Tuning the mean nearest-neighbour distance of ZrHfSeS5 (single layer) through the share of S replaced by O

To find the share of S replaced by O that brings the mean nearest-neighbour distance of ZrHfSeS5 (single layer) to 2.368 Å within 0.020 Å, a series of PBE calculations was run in CP2K. Calculations are, however, available only at 0, 40, 60, 80 and 100 %, so the answer must be drawn from these settings alone.

Starting at 80 %, one obtains 2.025 Å. The value falls short of the target. Since one run alone does not reveal the direction of change, a further calculation is performed at 100 %, yielding 1.954 Å. The change moved the value away from the target, and 60 %, on the opposite side, is tried next. This yields 2.030 Å. The direction was correct and the distance insufficient. A run at 0 %, further along, gives 2.382 Å. This falls within the tolerance, and the search concludes after four runs.